The biaxial strain in the (010) plane needed for a chosen density in Ni3Au (Imm2)

The question is at which biaxial strain in the (010) plane the density of Ni3Au (Imm2) reaches 12.28 g/cm³, within 0.01 g/cm³. We answer it with EAM calculations in LAMMPS. The available runs are at 0, +0.5, +1 and +1.5 % only.

The first calculation is at 0 %, and it gives 12.35 g/cm³. The value so far is too high. Since stretching a crystal usually lowers its density, the next setting to try is +1 %, and it gives 12.19 g/cm³. From the last two runs, a straight line gives about +0.44 %. Closest available is +0.5 %, which gives 12.27 g/cm³. That is inside the tolerance. No further runs are needed.